A target lattice parameter c of 6.58 Å for HfTiCl8 (P2), within 0.02 Å, is approached by varying the share of Cl replaced by Br, with each run computed using PET-MAD-S 1.6+D3(BJ) in UPET. The search was confined to the discrete settings 0, 12.5, 62.5, 75 and 100 %.

At 62.5 %, a value of 6.37 Å is obtained. Since the value is too low and its dependence on the setting is not yet known, a run at 12.5 % is added, giving 6.33 Å. Since the previous step increased the deviation, a run on the opposite side, at 75 %, is performed and gives 6.43 Å. Proceeding further in the same direction, a calculation at 100 % is performed and gives 6.58 Å. The result falls within the tolerance, and the search was terminated at this point.